Take 14 crystals that contain aluminium. We look for a Debye temperature of 657.46 K, with a tolerance of 20.00 K. We calculate one crystal after another with PET-OMat-S in UPET. One thing is known in advance: the mean atomic mass. This table gives it for each candidate.

| candidate | mean atomic mass (u) |
|---|---|
| Ti3Ta3Al2 (R32) | 93 |
| AlB3AsN3 (Cm) | 22 |
| TiNbAl2Ru4 (R-3m) | 75 |
| Al4Ni4CuIr (Cm) | 60 |
| Al4Pt3Rh (R3) | 100 |
| Nb6AlIn (Pm-3) | 87 |
| ZrAl3 (I4/mmm) | 43 |
| Al3Fe5 (Cmmm) | 45 |
| AlIn2BiAs2 (Cm) | 103 |
| Al8Ni5Cu2Ru (Cmmm) | 46 |
| Al4Ga4AsN7 (Cm) | 35 |
| ScAl2Ga3N6 (P31m) | 33 |
| Ta3AlRu2 (P4/mmm) | 129 |
| ScAlSb2 (P3m1) | 79 |

Earlier results for crystals that contain aluminium show a trend. Those with a higher mean atomic mass mostly have a lower Debye temperature. We use this to guide the choice. Take Al4Pt3Rh first. It gives 349.77 K. The value is below the target. Next comes a crystal with a lower mean atomic mass: ZrAl3, at 43 u. Its result is 545.93 K. We fell short. So we pick AlB3AsN3, which has a lower mean atomic mass of 22 u. The result is 705.82 K. Use the last two results for a linear estimate. It gives a mean atomic mass near 28 u. The best match left is ScAl2Ga3N6, at 33 u, which gives 652.27 K. This is close enough. ScAl2Ga3N6 comes out at 652.27 K. In total we needed four runs.